# Finding the share of Fe replaced by Co that gives Fe3NiB2 (Fmm2) the density of states near the Fermi level we want

The question here is simple: which share of Fe replaced by Co gives Fe3NiB2 (Fmm2) a density of states near the Fermi level of 1.06 states/eV per atom, to within 0.01 states/eV per atom? We answer it step by step with PBEsol calculations in VASP. Each calculation has to use one of the settings listed here: 0, 33.3, 66.7 and 100 %.

At 0 %, the first run comes out at 0.78 states/eV per atom. Because the first run was already at an extreme setting and came out too low, only settings in the other direction remain. We therefore move to 33.3 %, which gives 0.87 states/eV per atom. That step was in the right direction but fell short, so we continue to 100 %, which gives 1.08 states/eV per atom. Because the target sits between the results at 33.3 % and 100 %, we run at 66.7 % next. The result is 1.03 states/eV per atom. So no available setting is close enough. The target of 1.06 states/eV per atom lies between the results of the neighbouring settings 66.7 % and 100 %, both outside the tolerance. We report 100 % as the closest, with 1.08 states/eV per atom, and note that a straight line between the two results reaches the target at about 87 %.